We used Quantum ESPRESSO with PBE to work out which pressure gave MnCd2Rh (Heusler) a mean nearest-neighbour distance of 2.800 Å, allowing 0.002 Å either way. Only the settings 0, 1.5, 3, 4.5 and 6 GPa are admissible for the calculations.

Our first try was at 0 GPa, which came out at 2.812 Å. At this point the value was too high. We knew that pressure usually brings the atoms closer together, so we moved to 1.5 GPa, which gave 2.799 Å. That was within the tolerance, so we stopped there.